### Crystals of space group I4_1/amd: screening by electronic permittivity

This entry searches 9 crystals of space group I4_1/amd for an electronic permittivity of 3.538, allowing a deviation of 0.100. Each candidate is calculated separately with PBE in VASP. Previous calculations have established the minimum direct gap of all candidates. The values are collected in the table that follows.

```
candidate	minimum direct gap (eV)
BaCu2O2	1.4
CaCu2O2	1.6
SrCu2O2	1.8
TaBO4	3.5
ZrSnO4	2.6
ZrSiO4	4.8
LuAlN2	1.4
SnO2	1.6
YPO4	5.9
```

The choice follows a trend seen in earlier results for crystals of space group I4_1/amd, in which a larger minimum direct gap mostly goes with a lower electronic permittivity. Starting with BaCu2O2, one obtains an electronic permittivity of 5.842. The value lies above the target. The search therefore turns to ZrSiO4, whose minimum direct gap of 4.8 eV is larger, and obtains 4.161. This is too high, so a crystal with a larger minimum direct gap is taken next: YPO4, whose minimum direct gap is 5.9 eV. It gives 3.288. The search ends without a match. From the results so far and the rule that guided the search, the wanted crystal should have a minimum direct gap between 4.8 eV and 5.9 eV. None of the untried candidates falls in that range. The closest result was that of YPO4, at 3.288.